The task is to find which of 15 crystals that contain chlorine has a density of 4.3 g/cm³, within 0.2 g/cm³. The density is calculated for one candidate at a time with PBE in the unnamed code. The mean atomic mass of each candidate is already known and is listed below.

| candidate | structure | mean atomic mass (u) |
|---|---|---|
| NbCl | P4/mmm | 64.18 |
| Ge2Cl | P-3m1 | 60.24 |
| Pd2Cl | I4/mmm | 82.76 |
| Al2ClF | Cmmm | 27.10 |
| GeCl2 | P6mm | 47.84 |
| W2Cl | R-3m | 134.38 |
| AgCl | I-4m2 | 71.66 |
| CuCl | zinc blende | 49.50 |
| LiCl | Immm | 21.20 |
| Cu2Cl | antifluorite | 54.18 |
| TaCl3F | Immm | 61.26 |
| TiCl2F | P4/mmm | 34.44 |
| Sr2FeCl | R-3m | 66.63 |
| W2Cl3 | P6/mmm | 94.81 |
| LiCl | Pm-3n | 21.20 |

For crystals that contain chlorine, earlier results indicate that the density is mostly higher where the mean atomic mass is higher. This trend is used to select the next candidate.

The first calculation, for Sr2FeCl, gives 3.9 g/cm³.

This is below the target, so a crystal with a higher mean atomic mass is taken next: AgCl, with a mean atomic mass of 71.66 u. It gives 4.3 g/cm³.

This lies within the tolerance, which identifies this crystal as the one sought.